## Shear modulus across crystals of space group I-4m2 that contain phosphorus and choice of a crystal with the wanted value

Here the question is which of 11 crystals of space group I-4m2 that contain phosphorus reaches a shear modulus of 46.98 GPa within 3.00 GPa, answered by calculating one candidate at a time with PBEsol in VASP.

For reference, the table below lists the mean nearest-neighbour distance of all candidates, taken from earlier calculations.

| candidate | mean nearest-neighbour distance (Å) |
|---|---|
| Ga2In3P5 | 2.4557 |
| In2BSb2P | 2.4567 |
| GaIn2Bi2P | 2.6691 |
| InB2PN2 | 1.8178 |
| GaIn2Sb2P | 2.6197 |
| GaB2P3 | 2.0506 |
| GaIn2As2P | 2.5125 |
| In3SbP2 | 2.6096 |
| Sc2AsPO8 | 1.7130 |
| Al2GaAsP2 | 2.3848 |
| GaIn2AsP2 | 2.4830 |

In earlier results for crystals of space group I-4m2 that contain phosphorus, a larger mean nearest-neighbour distance usually came with a lower shear modulus. Candidates were selected with this in mind.

Calculation starts with GaIn2Bi2P, which gives 19.29 GPa.

Since the value falls short, a candidate with a smaller mean nearest-neighbour distance comes next. That is Al2GaAsP2 (2.3848 Å), which gives 45.39 GPa.

Hence this crystal is the one being looked for, and no further candidates need to be examined.